Which of 9 crystals that contain caesium has a band gap of 5.3 eV, within 0.2 eV? We calculated the band gap with PBEsol in the unnamed code, one candidate at a time. Earlier calculations provide the formation energy for all candidates, as summarised below.

| candidate | structure | formation energy (eV/atom) |
|---|---|---|
| CsCd4As3 | R-3m | -0.219 |
| Cs3RbF4 | Pm-3m | -2.655 |
| CsBaI3 | cubic perovskite | -1.811 |
| CsCr2P2 | I4/mmm | -0.379 |
| Cs2NbCuSe4 | Fddd | -0.971 |
| CsNa3S2 | C2/m | -1.029 |
| Cs4Sn4BrCl11 | Pm | -1.488 |
| Cs3AlF6 | Fm-3m | -3.160 |
| CsCu3S2 | C2/m | -0.510 |

Earlier results establish a tendency within crystals that contain caesium: those with a higher formation energy mostly have a smaller band gap. The candidates were chosen with this in mind.

We began with CsNa3S2, for which the band gap is 1.9 eV. The value lies below the target. The next candidate, Cs3RbF4, has a lower formation energy of -2.655 eV/atom and gives 5.3 eV. This agrees with the target of 5.3 eV within the tolerance, so this crystal is the one sought, identified after two runs.